For Al4Sb2PN (R3m), the lattice parameter c should reach 39.324 Å, within 0.007 Å. The task is to find the pressure at which this happens. Each run is a PBEsol calculation in the unnamed code. Runs are possible only at the following settings: 0, 0.5, 1 and 2 GPa.

The search begins at 0.5 GPa. Here the result is 39.420 Å. So far the result is too high. Since pressure usually shortens the lattice parameters, the next setting should be 1 GPa. The run with 1 GPa gives 39.380 Å. I drew a straight line through the last two results. It meets the target at about 1.70 GPa. The nearest setting is 2 GPa, which gives 39.327 Å. The target of 39.324 Å is met within the tolerance. The search took three runs.